# A chosen mean nearest-neighbour distance for PbS (rock salt), reached by varying the biaxial strain in the (111) plane

At which biaxial strain in the (111) plane does the mean nearest-neighbour distance of PbS (rock salt) reach 2.9978 Å, within 0.0020 Å? Calculations with WC in SIESTA should answer this. Calculations can be done at -1.5, 0, +1.5 and +3 % and at no other setting.

Run one is at -1.5 % and yields 2.9551 Å.

The value so far is too low. Since stretching a crystal usually moves its atoms apart, the next setting to try is 0 %. It gives 2.9681 Å.

Drawing a straight line through the last two results gives roughly +3.4 %. The nearest setting we can use is +3 %, and it gives 2.9965 Å.

That matches 2.9978 Å within the tolerance, so no more runs are needed.